## Finding a target lattice thermal conductivity at 300 K among crystals with the zinc-blende structure

Using PET-MAD-S 1.6+D3(BJ) in UPET 0.3.1, the lattice thermal conductivity at 300 K was calculated for one candidate at a time, to find which of 8 crystals with the zinc-blende structure reaches 91.29 W/(m K), within 4.00 W/(m K). Earlier calculations give the following values of transverse speed of sound for the candidates.

| candidate | transverse speed of sound (km/s) |
|---|---|
| CdSe | 1.6 |
| AlAs | 3.3 |
| ZnO | 2.6 |
| SiC | 7.3 |
| AlP | 4.5 |
| CdTe | 1.4 |
| InP | 2.5 |
| AlSb | 2.5 |

Earlier data on crystals with the zinc-blende structure point the way here. Those with a higher transverse speed of sound mostly show a higher lattice thermal conductivity at 300 K. Starting with SiC, the calculated lattice thermal conductivity at 300 K is 490.75 W/(m K). That is too high, so a crystal with a lower transverse speed of sound comes next: InP, with a transverse speed of sound of 2.5 km/s. It gives 70.53 W/(m K). A straight line through the last two results puts the target at a transverse speed of sound of about 2.7 km/s. Of the crystals left, ZnO comes nearest (2.6 km/s), and it gives 64.35 W/(m K). Here ZnO moved the result away from the target, against expectation from the rule of thumb. The transverse speed of sound alone does not settle it, and we go on. Since the value is too low, the next candidate should have a higher transverse speed of sound. That is AlAs, at 3.3 km/s, and it yields 90.76 W/(m K). This crystal meets the target of 91.29 W/(m K) and is the one we wanted. The search took four runs.